# Screening crystals of three elements for a target minimum direct gap

We searched among 10 crystals of three elements for one with a minimum direct gap of 3.7 eV, within 0.1 eV, calculating the minimum direct gap with MN12-SX in VASP for one candidate at a time. The structures entering the calculations were taken from an earlier relaxation with r2SCAN. Each candidate's mean atomic mass was known beforehand and is given in the table below.

| candidate | mean atomic mass (u) |
|---|---|
| AlPO4 (I-4) | 20 |
| AlPS4 (I-4) | 31 |
| ZrInAu (half-Heusler) | 134 |
| CdCN2 (R-3m) | 38 |
| SrBi2S6 (P-31m) | 78 |
| GaAgO2 (R-3m) | 52 |
| AlPSe4 (I-4) | 62 |
| HfInAu (half-Heusler) | 163 |
| AlGaS2 (I4/mcm) | 40 |
| SrAl2C2 (P-3m1) | 33 |

For crystals of three elements, a higher mean atomic mass has mostly been found alongside a smaller minimum direct gap in earlier results, which informed the order in which candidates were examined.

The search started with SrBi2S6, whose minimum direct gap comes out as 0.8 eV. The value falls short of the target, and we therefore selected AlPO4, whose mean atomic mass of 20 u is lower. Its calculation gives 7.2 eV. Going by a linear estimate through the last two results, the target lies at a mean atomic mass near 52 u. Among the remaining crystals, GaAgO2 is closest with 52 u, and it gives 3.7 eV. With agreement within the tolerance, this crystal is the one sought, found after three runs.